The mean nearest-neighbour distance of PbSe (rock salt) should come to 3.0479 Å, give or take 0.0005 Å. We vary the strain along [001] under uniaxial stress and compute the mean nearest-neighbour distance with PBEsol in VASP. Calculations exist for 0, +1.5, +3 and +4.5 % and for no other settings.

First run: 0 %, giving 3.0514 Å.

After a first run at the end of the range that came out too high, only one direction is left. +3 % gives 3.0445 Å.

From the last two runs, a straight line hits the target at roughly +1.5 %. At +1.5 %, the closest setting, the result is 3.0479 Å.

That matches 3.0479 Å within the tolerance, and the search is done.

The table below lists all runs in the order they were made.

```
strain (%)	mean nearest-neighbour distance (Å)
0	3.0514
3	3.0445
1.5	3.0479
```